For LaVO3 (Pnma) we are looking for the biaxial strain in the (001) plane that gives an in-plane stress of 1.5 GPa, with a tolerance of 0.1 GPa. The calculations use SevenNet-0 in SevenNet 0.13.0. The list of possible settings is short: -1, -0.5, +0.5 and +1 %. Nothing outside that list can be run.

A first run at -1 % gives -1.4 GPa. The result is too low. It helps to recall that more stretching needs more tensile stress. Following that, we try +0.5 %, which gives 0.7 GPa. Putting a straight line through the last two results puts the target at roughly +1.07 %. The closest setting is +1 %, and there we get 1.4 GPa. This result is close enough to the target of 1.5 GPa, which ends the search.